**Crystals of space group P-4m2: locating a crystal by its bulk modulus**

Target: bulk modulus equal to 32 GPa within 6 GPa, among 9 crystals of space group P-4m2. Method PET-OMat-S, code UPET, one candidate per run. Known volumes per atom from earlier calculations, per candidate:

| candidate | volume per atom (Å³) |
|---|---|
| ZnCuS2 | 18.92 |
| MnFeCo3Ni3 | 11.10 |
| Y2AlInN4 | 15.23 |
| Hg2TeSe | 33.86 |
| In3AsP2 | 27.48 |
| Nb2Co3Ru3 | 13.56 |
| ZrHf2WO8 | 11.08 |
| SiSn3 | 32.20 |
| Zn2SeS | 21.87 |

For crystals of space group P-4m2, previous results show a trend: larger volume per atom, mostly lower bulk modulus. The choice of candidates follows it.

Starting with MnFeCo3Ni3, the bulk modulus comes out as 168 GPa. Too high. Moving to a larger volume per atom, I ran In3AsP2 (volume per atom 27.48 Å³) and got 54 GPa. Fitting a line through the last two results gives a volume per atom of roughly 30.64 Å³. Of the remaining crystals, SiSn3 comes closest with 32.20 Å³, and gives 41 GPa. The result is too high. Hg2TeSe, whose volume per atom is 33.86 Å³ and so larger, gives 36 GPa. This crystal meets the target within the tolerance. Total: four runs.